## Search among films that contain titanium for a given density of states near the Fermi level

We seek, among 10 films that contain titanium, one whose density of states near the Fermi level is 0.375 states/eV per atom within 0.030 states/eV per atom, calculating the density of states near the Fermi level of one candidate at a time with PBE in VASP. The mean nearest-neighbour distance of each candidate is known from earlier calculations:

```
candidate       crystal structure                     film  mean nearest-neighbour distance (Å)
TiCu2W(001)                     –   12 Å, W at the surface                               2.6038
TiWN(11-20)                  P3m1                    7.5 Å                               2.0388
TiTa2C3(001)                 Immm                   14.1 Å                               2.1747
TiMoN2(10-10)               P-3m1                    9.9 Å                               2.0899
TiSi2(010)                   Fddd                    4.1 Å                               2.4826
HfTiC(100)                   Cmmm                    3.5 Å                               2.1635
TiCo2Pt(110)                    –   8 Å, Pt at the surface                               2.5188
TiNb3Mn2(0001)                  –  11 Å, Ti at the surface                               2.6359
ZrTi5N6(100)                 C2/m                   13.0 Å                               2.0963
TiNbCN(11-20)                 R3m                    7.7 Å                               2.0752
```

Among films that contain titanium, a larger mean nearest-neighbour distance has mostly gone with a higher density of states near the Fermi level in earlier results. The choice of candidate follows this trend.

1. For TiCu2W(001), the first candidate, the density of states near the Fermi level is 0.924 states/eV per atom.
2. Above the target, so the choice moves to a smaller mean nearest-neighbour distance. TiTa2C3(001) (2.1747 Å) gives 0.311 states/eV per atom.
3. Too low, so a crystal with a larger mean nearest-neighbour distance is next: TiSi2(010), with mean nearest-neighbour distance 2.4826 Å. It gives 0.769 states/eV per atom.

After three runs, the search ends without a match. The results and the search rule place the required mean nearest-neighbour distance between 2.1747 Å and 2.4826 Å, and none of the untried candidates falls in that range. The nearest value obtained is TiTa2C3(001)'s, 0.311 states/eV per atom.